Question: which biaxial strain in the (0001) plane brings the basal-plane Drude plasma energy of IrSn (NiAs type) to 6.90 eV, within 0.02 eV? Method: r2SCAN in the unnamed plane-wave code. The choice of setting is limited to -1.6, -0.8, 0, +0.8 and +1.6 %.

First run: 6.97 eV at 0 %.

Too high. A single run cannot show the direction, so −1.6 % is tried next. It gives 7.15 eV.

By a straight line through the last two results, the target lies at about +0.62 %. +0.8 % is the nearest setting that can be used. It gives 6.91 eV.

This is within the tolerance of the target. The search ends.